Aim: to find which of 14 crystals that contain manganese has a mean nearest-neighbour distance of 2.447 Å, within 0.020 Å. The mean nearest-neighbour distance is calculated with optB88-vdW in SIESTA, one candidate at a time. The candidates with their known mean atomic mass are as follows.

```
candidate           mean atomic mass (u)
NaMn2InS4 (I-42m)                  46.99
MnO (rock salt)                    35.47
MnBiTe3 (C2/m)                    129.34
MnCu3Se2S2 (Cmm2)                  58.45
MnBi2S4 (R-3m)                     85.88
MnZn (CsCl type)                   60.16
TiMnCo2 (Heusler)                  55.17
MnSi (CsCl type)                   41.51
NaMn2InSe4 (I-42m)                 70.45
Mn2SbBr (P3m1)                     77.89
Mn3SnO (P-4m2)                     59.90
MnPt3 (Cu3Au type)                160.04
MnBi2Se4 (R-3m)                   112.68
MnCl2 (C2/m)                       41.95
```

For crystals that contain manganese, previous results show that the mean nearest-neighbour distance is mostly larger where the mean atomic mass is higher. The next candidate is chosen with this in mind.

1. TiMnCo2 is calculated first, giving a mean nearest-neighbour distance of 2.523 Å.
2. This is too high, so a crystal with a lower mean atomic mass is taken next: MnSi, with 41.51 u. It gives 2.438 Å.

The result matches the target of 2.447 Å, so this crystal is the one looked for, found after two runs.